Screening crystals of space group P3m1 that contain carbon for a wanted mean nearest-neighbour distance

Among 14 crystals of space group P3m1 that contain carbon, we search for one with a mean nearest-neighbour distance of 1.92 Å within 0.02 Å, calculating each candidate separately with rVV10 in the unnamed plane-wave code.

The mean atomic mass is already known for each candidate and is listed in the table below.

```
candidate   mean atomic mass (u)
Ti3GeSnC3                     46
TaSi3Ge2C2                    54
Si3SnPbC3                     56
SnC                           65
SiSn3C2                       68
GeSn5C4                       71
Si7GeC8                       23
Ge5C7                         37
HfSi3Ge2C2                    54
TiC                           30
GePb6C5                      115
Si4Ge2PbC3                    50
AlBSeC                        32
Si2Ge2PbC                     70
```

The next candidate was chosen using a trend from earlier results for crystals of space group P3m1 that contain carbon: a higher mean atomic mass mostly goes with a larger mean nearest-neighbour distance.

The first calculation, for Si3SnPbC3, gives 2.08 Å. Because this is too high, we move to a lower mean atomic mass and calculate TiC, whose mean atomic mass is 30 u. This gives 1.92 Å. This crystal is therefore the one the search was looking for.